### ZrHf4C5 (R-3m): finding the right biaxial strain in the (0001) plane for a target volume per atom

Here's the question. At what biaxial strain in the (0001) plane does the volume per atom of ZrHf4C5 (R-3m) reach 12.993 Å³, within 0.040 Å³? We answer it with PET-OMat-S calculations in UPET. Runs are possible at -2, -1, 0, +1 and +2 %. That's the full list.

Let's begin at 0 %. We get 12.631 Å³. So far the value is too low. We know that stretching a crystal usually gives it more volume. So the next setting is +2 %. It gives 12.986 Å³. This one is within the tolerance. So we are finished. It took two runs.